We look for a crystal among 13 crystals that contain gallium with a band gap of 1.559 eV. A result within 0.100 eV counts. Each candidate is calculated on its own with LDA in FLEUR. The structures used here come from an earlier relaxation with PBE.

The mean atomic mass of each candidate is already known. It is listed below.

| candidate | mean atomic mass (u) |
|---|---|
| GaAs (Pa-3) | 72.3 |
| Sc2AlGa (Cmmm) | 46.7 |
| V4Ga2PN (P-6m2) | 48.5 |
| GaIn2P3 (I-4m2) | 65.4 |
| GaN (zinc blende) | 41.9 |
| AlGa3In2N6 (C2/m) | 45.8 |
| ScAlGa2O6 (R-3) | 30.7 |
| Mn2Al2GaGe (P4mm) | 51.0 |
| AlGaIn2O6 (P-6m2) | 42.2 |
| GaInSbP (P3m1) | 84.3 |
| ZrGa8 (I4/mmm) | 72.1 |
| AlGaO3 (R-3) | 28.9 |
| Al2Ga2SbAs3 (Cm) | 67.5 |

Earlier results for crystals that contain gallium show a trend. Those with a higher mean atomic mass mostly have a smaller band gap. I used this to choose the next candidate.

Our first candidate is ScAlGa2O6, with a calculated band gap of 3.559 eV.

The value is too high, so the next crystal needs a higher mean atomic mass. We try Mn2Al2GaGe (51.0 u) and get 0.000 eV.

A linear estimate from the last two results gives a mean atomic mass of about 42.1 u. AlGaIn2O6 is the closest of the remaining candidates, with 42.2 u. It gives 1.502 eV.

The target is met by AlGaIn2O6, at 1.502 eV. In total we made three runs.